Target: a transverse strain of 0.27 % for TiN (rock salt), give or take 0.05 %. The setting to find is the strain along [001] under uniaxial stress. Calculations are done with SevenNet-l3i5 in SevenNet. The available settings are -2, -1, +1 and +2 %. There are no runs at any other setting.

At -2 %, the result is 0.55 %.

We know that a crystal that is stretched in one direction usually shrinks across it. With the current value too high, that points to +1 %, and the run there gives -0.26 %.

On a straight line through the last two results, the target sits at about -1.0 %. At -1 %, the nearest setting, we get 0.27 %.

Inside the tolerance. The search finishes after three runs.